This section searches 13 crystals of three elements for a volume per atom of 17.879 Å³, with a tolerance of 0.700 Å³. The volume per atom of each candidate is computed in turn with the unnamed code at the HISS level.

The following table gives the known mean atomic mass of every candidate.

| candidate | structure | mean atomic mass (u) |
|---|---|---|
| Cd8CuPt3 | Pm-3m | 129.01 |
| ScCuTe2 | I-42d | 90.93 |
| Ba2GeO4 | I4/mmm | 58.76 |
| Al3InAs4 | Pmm2 | 61.93 |
| LiNi2Ge | Heusler | 49.24 |
| LaCuO2 | P6_3/mmc | 58.61 |
| ZrVO4 | Pc | 34.36 |
| Nb2Co3Mo | R-3m | 76.43 |
| HfNb5B4 | P4/m | 68.63 |
| NiCuO2 | I4_122 | 38.56 |
| Al2CoIr | Heusler | 76.28 |
| Sn2Pb3Se5 | R-3m | 125.39 |
| MgZn7Si4 | P-43m | 49.53 |

Earlier results for crystals of three elements show that those with a higher mean atomic mass mostly have a larger volume per atom. This was used to guide the choice.

The first calculation is for Al3InAs4 and gives 23.828 Å³.

The value is above the target, and NiCuO2, with a lower mean atomic mass of 38.56 u, is tried next. It gives 10.130 Å³.

A straight line through the last two results puts the target at a mean atomic mass of about 51.78 u. Of the crystals left, MgZn7Si4 comes nearest, at 49.53 u, and gives 17.371 Å³.

This is the crystal being searched for, and the search ends after three runs.